### Cu3Rh (Cmmm): adjusting share of Cu replaced by Ag to reach a set volume per atom

This search aimed to find the share of Cu replaced by Ag that brings the volume per atom of Cu3Rh (Cmmm) to 14.093 Å³, within 0.200 Å³. All runs used PBEsol in Quantum ESPRESSO. Runs were only possible at 0, 33.3, 66.7 and 100 %.

Starting at 100 %, we obtained 15.750 Å³. After the first run at the end of the range gave too high a value, the only settings left were on one side of it. We ran 66.7 % next. The result was 14.574 Å³. The last step went the right way but not far enough, so the next run was at 0 %, further on. It gave 11.984 Å³. Since the target fell between the values at 0 % and 66.7 %, we tried 33.3 %, which lies between them, and got 13.348 Å³. Results for 33.3 % and 66.7 %, two neighbouring settings, enclosed the target of 14.093 Å³. Both lay outside the tolerance, so the search stopped without a match. Of the two, 66.7 % was closer with 14.574 Å³, and a linear estimate put the target at about 54 %.